At which strain along [010] under uniaxial stress does the uniaxial stress of AlGa3O6 (Cm) come to −4.4 GPa, within 0.4 GPa? Calculations with PBE in VASP 6.6.1 give the answer. Calculations are available only at the following settings: -1.6, -0.8, +0.8 and +1.6 %.

At +1.6 %, the first run gives 4.1 GPa. We know that more stretching needs more tensile stress. With the value too high, the next run uses +0.8 % and gives 2.1 GPa. A linear estimate from the last two runs puts the target near −1.80 %. We use the closest available setting, −1.6 %, and get −4.5 GPa. This meets the target within the tolerance. In total the search took three runs.